Our aim was to identify, among 13 crystals with the cubic perovskite structure, a crystal with a minimum direct gap of 2.981 eV to within 0.200 eV. Each candidate's minimum direct gap was calculated in turn with HSE06 in VASP 6.6.1. All calculations start from structures that had previously been relaxed with r2SCAN.

The following table lists the candidates together with their mean atomic mass, known in advance.

| candidate | mean atomic mass (u) |
|---|---|
| HfPbO3 | 86.74 |
| LaAlO3 | 42.78 |
| LiNbO3 | 29.57 |
| PbZrO3 | 69.28 |
| LaAlS3 | 52.41 |
| BaCuF3 | 51.57 |
| BaZrO3 | 55.31 |
| CsTaO3 | 72.37 |
| CaHfO3 | 53.31 |
| CsSnBr3 | 98.27 |
| TlPbI3 | 158.46 |
| KTaO3 | 53.61 |
| CaSnO3 | 41.36 |

Within crystals with the cubic perovskite structure, earlier results show the mean atomic mass and the minimum direct gap moving in opposite directions for the most part, with a higher mean atomic mass mostly meaning a smaller minimum direct gap, and this informed the order of the search.

We began with LiNbO3 and obtained a minimum direct gap of 3.658 eV.

This is too high, so we turned next to a crystal with a higher mean atomic mass, namely CaSnO3, whose mean atomic mass is 41.36 u. It gave 4.498 eV.

The value for CaSnO3 went the wrong way, contrary to the rule we had assumed, so other influences besides the mean atomic mass must play a part. We kept searching. With the value above the target, we moved to CsTaO3, whose mean atomic mass of 72.37 u is higher, and found 3.024 eV.

That matches the target of 2.981 eV, and the search was complete.